We want the share of Zn replaced by Be at which Zn2CdHgS4 (P3m1) has a mean nearest-neighbour distance of 2.316 Å, give or take 0.009 Å. To find it we run PET-OMat-S+D3(BJ) calculations with UPET. What we have to work with is a fixed set of settings, namely 0, 33.3, 50, 83.3 and 100 %.

First we try 0 %. That gives 2.403 Å. The first run lay at the limit of the available settings, and its value is too high. Of the settings left, 33.3 % is taken next. The result is 2.316 Å. That is close enough, and with two runs made the search is finished.